### Determination of the pressure that sets the median optical transition energy of Sc2Ge2O7 (C2/m)

At which pressure does the median optical transition energy of Sc2Ge2O7 (C2/m) come to 15.015 eV, to within 0.030 eV? Calculations with r2SCAN (shifted to the r2SCAN50 gap) in VASP 6.6.1 are used to find out. Settings other than 0, 3, 6, 9 and 12 GPa cannot be run.

Run 1 at 12 GPa gives 15.134 eV. Run 1 was made at an extreme setting. Its result exceeds the target, which leaves the settings on one side as the only candidates. 6 GPa follows and yields 14.900 eV.

A linear estimate from the last two points puts the target near 8.9 GPa. The run at 9 GPa, the closest available setting, gives 15.022 eV. This meets the target of 15.015 eV within the tolerance, and the search stops here.

The following table lists all runs in chronological order.

```
pressure (GPa)  median optical transition energy (eV)
12                                             15.134
6                                              14.900
9                                              15.022
```